The share of Ge replaced by Hf at which SiGe5N8 (R-3m) reaches a given longitudinal speed of sound

This part of the data set asks at which share of Ge replaced by Hf the longitudinal speed of sound of SiGe5N8 (R-3m) reaches 6.4 km/s, within 0.1 km/s. The answer comes from calculations with SevenNet-l3i5 in SevenNet. Within this data set, results can only be looked up at 40, 60, 80 and 100 %.

At 100 %, the first calculation gives 5.5 km/s. The first run used a setting at one end of the available range, and its value came out too low. Only settings on one side of it remain, so the next run uses 60 %. It gives 5.9 km/s. Moving further in the same direction, the run at 40 % gives 6.4 km/s. That lies close enough to the target of 6.4 km/s, so no further runs are needed.

Below, the runs described in this section are gathered in one table, kept in the order in which they were made.

| share replaced (%) | longitudinal speed of sound (km/s) |
|---|---|
| 100 | 5.5 |
| 60 | 5.9 |
| 40 | 6.4 |